Finding the biaxial strain in the (0001) plane that gives AlGaO3 (R3m) a set mean nearest-neighbour distance

Goal: a mean nearest-neighbour distance of 1.861 Å ± 0.001 Å for AlGaO3 (R3m), by varying the biaxial strain in the (0001) plane. Calculations: r2SCAN+D3(BJ), VASP. Runs are possible only at -1, -0.5, 0, +0.5 and +1 %.

A first run at 0 % yields 1.848 Å.

The current value is too low. As stretching a crystal usually moves its atoms apart, +0.5 % is the setting to try next. It gives 1.854 Å.

The last two runs, joined by a straight line, point to about +1.08 %. At +1 %, the closest available, the result is 1.861 Å.

The result is close enough to 1.861 Å, so the search is complete after three runs.